At which biaxial strain in the (001) plane does the mean nearest-neighbour distance of Mo4SiGe7 (Pm) reach 2.617 Å, within 0.001 Å? We answered this with calculations using rev-vdW-DF2 in CP2K 2026.2. Calculations are available only at -0.5, 0, +0.5 and +1 %, so the answer is limited to these settings.

The first run, at 0 %, gives 2.606 Å.

So far the result is too low. Because stretching a crystal usually moves its atoms apart, the search continued with +1 % and obtained 2.617 Å.

The target is reached at +1 %, with a value of 2.617 Å, after two runs.